This section determines the biaxial strain in the (001) plane required for Sb2O3 (Pccn) to reach a minimum direct gap of 3.22 eV within 0.02 eV. All runs were performed in GPAW at the HSE06@PBE level. The crystal structures used here had previously been relaxed with PBEsol. Runs can be carried out at 0, +1.5, +3 and +4.5 % and at no other settings.

An initial calculation at 0 % resulted in 2.80 eV. The first run was made at the extreme end of the available settings, and its result was too low. Only settings on one side therefore remain, and +1.5 % was taken next. It gave 3.03 eV. Joining the last two results by a straight line puts the target at roughly +2.7 %. At +3 %, the nearest available setting, the result was 3.17 eV.

Since the target was approached but not reached, the setting was taken further to +4.5 %, where 3.23 eV was obtained. With this result inside the tolerance, the search was concluded after four runs. An exact value of 3.22 eV would be expected at approximately +4.25 %, by interpolation between the runs.